**Finding a wanted band gap among crystals of space group R-3m that contain nitrogen**

We search 12 crystals of space group R-3m that contain nitrogen for one with a band gap of 0.441 eV, within 0.060 eV. Each candidate is calculated in turn with PBEsol in Quantum ESPRESSO 7.5. Before these calculations, all structures had been relaxed with PBE.

The mean atomic mass is already known for every candidate and is listed below.

\begin{tabular}{lr}
\hline
candidate & mean atomic mass (u) \\
\hline
Ti4C3N & 30.2 \\
TiWN2 & 64.9 \\
ZrSi5N8 & 24.6 \\
ZrTi3N4 & 36.4 \\
Sc3Al2N5 & 25.9 \\
ZrMoN2 & 53.8 \\
GaInN2 & 53.1 \\
Y3GaN4 & 49.1 \\
YAlN2 & 36.0 \\
Y3AlN4 & 43.7 \\
Hf5C2N3 & 95.8 \\
HfSi5N8 & 30.8 \\
\hline
\end{tabular}

Earlier work on crystals of space group R-3m that contain nitrogen shows that their band gaps mostly fall as their mean atomic masses grow, so the mean atomic mass of a candidate is a fair guide to its band gap. The first candidate is ZrSi5N8, and its band gap comes out as 1.483 eV. We need a lower value, so we choose ZrMoN2 with its higher mean atomic mass of 53.8 u. It gives 0.000 eV. A straight line through the last two results puts the target at a mean atomic mass of about 45.1 u. Of the crystals left, Y3AlN4 comes nearest, at 43.7 u, and gives 0.329 eV. A linear estimate from the last two results places the target near a mean atomic mass of 40.3 u. The closest remaining candidate is ZrTi3N4, with 36.4 u. It gives 0.000 eV. The rule of thumb fails for ZrTi3N4, whose result lies further from the target. So the mean atomic mass is only part of the story, and we go on. Since the value is too low, we move to Sc3Al2N5, which has a lower mean atomic mass (25.9 u). The result is 0.431 eV. This is the crystal we were after, which ends the search after five runs.